## Selecting from crystals that contain iridium by net spin moment per atom

Using VASP 6.6.1 with r2SCAN, candidates from 10 crystals that contain iridium are calculated one by one until one has a net spin moment per atom of 0.28 μB within 0.06 μB. Relaxation of the structures had been done with PBEsol ahead of these runs.

Each candidate's density of states near the Fermi level, known from earlier calculations, is shown in the table.

```
candidate   structure  DOS within 0.2 eV of the Fermi level (states/eV per atom)
Al4Co2NiIr     P4/mmm                                                        0.3
Co2NiIr        P4/mmm                                                        1.0
Co5IrW2          Amm2                                                        0.5
Co2RhIr          P2/m                                                        1.0
GdScIr4         F-43m                                                        0.6
Co2RhIr          R-3m                                                        1.1
Mn2CoIr          C2/m                                                        1.1
Co7Ir            Fmmm                                                        0.8
Al2CoIr        P4/mmm                                                        0.2
CoIr2Ru3        P-3m1                                                        1.0
```

The choice is guided by earlier results for crystals that contain iridium: where the density of states near the Fermi level is higher, the net spin moment per atom is mostly larger too. The first candidate is Co2NiIr, and its net spin moment per atom comes out as 1.33 μB. That is too high, so a crystal with a lower density of states near the Fermi level is next: Co5IrW2, whose density of states near the Fermi level is 0.5 states/eV per atom. It gives 0.39 μB. From the last two results, a straight line points to a density of states near the Fermi level near 0.4 states/eV per atom. Running Al4Co2NiIr, at 0.3 states/eV per atom, gives 0.14 μB. No untried candidate has a density of states near the Fermi level between 0.3 states/eV per atom and 0.5 states/eV per atom, which is where the results so far and the search rule place the wanted crystal. The search therefore stops here. Of all results, the one for Co5IrW2 came closest, with 0.39 μB.